## A search among crystals of space group I4_1/amd that contain silicon for a chosen Young's modulus

Which of 8 crystals of space group I4_1/amd that contain silicon has a Young's modulus of 118 GPa, within 7 GPa? To find out, the Young's modulus is calculated with PET-OMAD-S in UPET for one candidate at a time. Earlier calculations provide the volume per atom of every candidate. These values are collected in the following table.

| candidate | volume per atom (Å³) |
|---|---|
| SiSn2 | 22.90 |
| SnSiO4 | 10.67 |
| SrSi2 | 22.02 |
| SiGe2 | 21.69 |
| ZrSiO4 | 10.90 |
| CaSi2 | 19.95 |
| Si | 15.04 |
| HfSiO4 | 10.72 |

The search is guided by a trend seen in earlier results for crystals of space group I4_1/amd that contain silicon, namely that those with a larger volume per atom mostly have a lower Young's modulus.

For SiSn2, the first candidate, the calculation yields 65 GPa. Since the value is too low, we choose CaSi2, which has a smaller volume per atom of 19.95 Å³. The calculation yields 99 GPa. To raise the value, the next candidate is Si, with a smaller volume per atom, namely 15.04 Å³. Its result is 122 GPa. This time the target is met. Si gives 122 GPa, found after three runs.